### Finding the pressure at which Ti3Cu5Mo2 (P3m1) reaches a given lattice parameter a

At which pressure does the lattice parameter a of Ti3Cu5Mo2 (P3m1) reach 2.691 Å, within 0.004 Å? Calculations with PET-OMat-S in UPET answer this. The calculations are limited to 0, 5, 10 and 15 GPa.

The first run, at 0 GPa, gives 2.719 Å. With the value too high and given that pressure usually shortens the lattice parameters, the search continues at 10 GPa: 2.662 Å.

From a straight line through the last two runs, the estimate is 4.9 GPa. The run at 5 GPa, nearest to it, gives 2.689 Å. This lies close enough to the target of 2.691 Å, and the search is complete after three runs.